We screen 11 films with (001) faces for an electron affinity of 2.605 eV, with a tolerance of 0.100 eV. Each calculation uses HSEsol in VASP and treats a single candidate. Before computing these properties, we relaxed each structure with PBEsol. The following table lists the band gap of every candidate from earlier calculations.

| candidate | crystal structure | film | band gap (eV) |
|---|---|---|---|
| Sr3Pb2S5(001) | – | 15 Å, Pb at the surface | 1.85 |
| TaInO4(001) | P2/c | 10.3 Å | 4.31 |
| TiO2(001) | P4_2/mnm | 7.4 Å | 3.01 |
| SnF2(001) | P2_12_12_1 | 8.2 Å | 4.59 |
| AlGaCu2O4(001) | Pnnm | 7.3 Å | 2.44 |
| TaAlSeO3(001) | – | 10 Å, Se at the surface | 1.89 |
| PbF2(001) | P2_12_12_1 | 4.0 Å | 6.16 |
| TaAlTeO3(001) | – | 10 Å, Te at the surface | 0.58 |
| HfTiO4(001) | P2/c | 5.0 Å | 4.46 |
| Sr3Zn2S5(001) | – | 15 Å, Zn at the surface | 0.99 |
| ZnO(001) | rock salt | 8.5 Å | 2.40 |

Previous results on films with (001) faces indicate that the electron affinity is mostly smaller where the band gap is larger. The search relies on this trend. Our first candidate, ZnO(001), yields 3.848 eV. The result is too high. We therefore pick a crystal with a larger band gap: TaInO4(001), at 4.31 eV. It gives 3.625 eV. Since the value is above the target, we try SnF2(001), with a larger band gap of 4.59 eV. This gives 1.902 eV. Since the value is below the target, we try HfTiO4(001), with a smaller band gap of 4.46 eV. This gives 2.666 eV. With this result inside the tolerance, the search identifies this crystal and stops.